## Searching crystals that contain phosphorus for a chosen band gap

The task: find, among 9 crystals that contain phosphorus, a crystal whose band gap equals 5.09 eV to within 0.06 eV. PBE+D3 calculations in GPAW 26.7.0 handle one candidate at a time. A relaxation with PBE provides the crystal structures used here. We start from the known mean atomic mass of all candidates:

```
candidate      structure  mean atomic mass (u)
CsPH2O4             P2_1                 28.74
Ga3P2N              P3m1                 47.52
In5As4P               Cm                 90.48
AlInP2             P-4m2                 50.94
GaInAsP               C2                 72.61
LiPSe2                Cc                 48.96
BaCu2PBr            I4mm                 75.06
AlGa3In2As3P3         P1                 65.29
GaInAsP              R3m                 72.61
```

Among crystals that contain phosphorus, a higher mean atomic mass mostly goes with a smaller band gap, according to earlier results. This guides our choice of candidates. The first candidate is Ga3P2N, and its band gap comes out as 0.00 eV. The result falls short of the target. Next comes CsPH2O4, whose mean atomic mass is lower at 28.74 u, and it yields 5.13 eV. With this the target 5.09 eV is reached, and this crystal is our answer. The search uses two runs.